Which of 14 crystals that contain boron has a Debye temperature of 375 K, within 10 K? We calculate the Debye temperature candidate by candidate with PET-MAD-S 1.6 in UPET.

We start from the mean atomic mass, which is known for all candidates:

| candidate | mean atomic mass (u) |
|---|---|
| TiNbB2 (P4/mmm) | 41 |
| In4B2As3P3 (Cm) | 67 |
| WMoB4 (P-3m1) | 54 |
| Nb2BP (P6_3/mmc) | 57 |
| HfVB2 (Pmc2_1) | 63 |
| GaBSbAs (Pmm2) | 69 |
| Ta2VB6 (R-3m) | 53 |
| Al3B2As2P3 (R3m) | 35 |
| Ga5BP6 (Cm) | 45 |
| BN (wurtzite) | 12 |
| AlB4As2P3 (R3m) | 31 |
| Al2InB3N6 (P31m) | 24 |
| AlB5As2P4 (P3m1) | 30 |
| Ga2BP3 (Imm2) | 41 |

Among crystals that contain boron, a higher mean atomic mass has mostly gone together with a lower Debye temperature in earlier results, and the search makes use of this.

The first candidate is Ga2BP3, and its Debye temperature comes out as 545 K. The result lies above the target. We move to a higher mean atomic mass and choose Ta2VB6 (53 u), which yields 741 K. With Ta2VB6 we move away from the target despite its mean atomic mass. We keep searching. Since the result is too high, we go to a higher mean atomic mass: GaBSbAs, at 69 u, gives 374 K. That is within the tolerance, so the search has found its crystal.